Which of 12 crystals of space group P3m1 has an effective electron mass of 0.396 mₑ, within 0.040 mₑ? We calculate the effective electron mass for one candidate at a time, with revPBE in GPAW. All structures had first been relaxed with a separate method, PBEsol. Here is the minimum direct gap of each candidate, as found in earlier calculations.

| candidate | minimum direct gap (eV) |
|---|---|
| AlGaInP3 | 1.3 |
| LaScO3 | 3.9 |
| GaBPN | 0.6 |
| LaYO3 | 4.5 |
| Al4GaIn7N12 | 0.5 |
| LaAlO3 | 2.8 |
| AlGa4InN6 | 1.1 |
| MgZn2CdS4 | 1.8 |
| Al3AsP2 | 2.5 |
| MgZn2HgS4 | 1.2 |
| SiSnC2 | 2.4 |
| MgZn2Se3 | 1.7 |

Among crystals of space group P3m1, a larger minimum direct gap mostly goes with a larger effective electron mass, according to earlier results. This helps us choose.

Starting with AlGaInP3, we get an effective electron mass of 0.131 mₑ. This lies below the target. A crystal with a larger minimum direct gap comes next, namely SiSnC2 (2.4 eV), and the result is 0.407 mₑ. That matches 0.396 mₑ closely enough, and we have found our crystal.